This search went through 12 crystals that contain phosphorus to find one with an estimated Vickers hardness of 4.4 GPa, within 0.1 GPa, with the estimated Vickers hardness obtained for each candidate in turn from r2SCAN+D3(BJ)-ATM calculations in the unnamed plane-wave code.

We started from the volume per atom of the candidates, which earlier calculations had already provided, as given below.

```
candidate	structure	volume per atom (Å³)
In4SbAsP2	Pmm2	28.27
GaBPN	P3m1	11.70
AlGaAsP	I2_12_12_1	21.35
InP	zinc blende	25.48
In2SbP	P-4m2	29.86
In4SbP3	P-43m	27.63
Al3AsP2	P3m1	21.08
Al2InSbP2	P3m1	24.74
GaIn3As3P	Amm2	26.02
Al2In2SbAsP2	Pmm2	25.38
Al3AsP2	Imm2	21.08
In3AsP2	Imm2	26.34
```

Previous results for crystals that contain phosphorus pointed to a lower estimated Vickers hardness in those with a larger volume per atom, and this served as the guide for the search.

1. We started with Al2InSbP2, which gave 5.7 GPa.
2. The result was above the target, and we moved to a larger volume per atom with In3AsP2 (26.34 Å³), which gave 4.9 GPa.
3. From the last two results, a linear estimate pointed to a volume per atom of about 27.34 Å³. Among the remaining candidates, In4SbP3 was closest, with 27.63 Å³, and its result was 4.6 GPa.
4. A linear estimate from the last two results placed the target near a volume per atom of 28.49 Å³. The closest remaining candidate was In4SbAsP2 (28.27 Å³), which gave 4.4 GPa.

This was the crystal in question, found after four runs.